Search over biaxial strain in the (010) plane for the volume per atom of MgSbF5 (P2_1/c)

Calculations with PBE in VASP 6.6.1 were used to find the biaxial strain in the (010) plane at which the volume per atom of MgSbF5 (P2_1/c) came to 14.43 Å³, to within 0.02 Å³. Runs were available for -0.8, 0, +0.8 and +1.6 %, and only for these.

At +0.8 %, the starting point, the result was 14.58 Å³. −0.8 % was run next and gave 14.28 Å³. It lay on the side indicated by physics, since stretching a crystal usually gives it more volume and the value so far had been too high. The straight line through the last two points crossed the target at about 0.00 %. At 0 %, the nearest setting, the result was 14.43 Å³. Since this met the target within the tolerance, the search was complete after three runs.